The task is to find the share of Sb replaced by P that brings the lattice parameter a of BSb (zinc blende) to 4.641 Å, within 0.030 Å, using PET-OMAD-S+D3(BJ) in UPET 0.3.1. Before guessing, remember that the setting can only be 0, 25, 50, 75 and 100 %, because those are the runs we are able to do.

First we try 0 %, which gives 5.175 Å. Look at where we started: an end of the range, and the value was already too high. Only one direction is left, so we go to 50 %, which gives 4.823 Å. A straight line through the last two runs hits the target at about 76 %. The nearest available setting is 75 %, and there we get 4.655 Å. So 75 % is our answer, with 4.655 Å, found in three runs.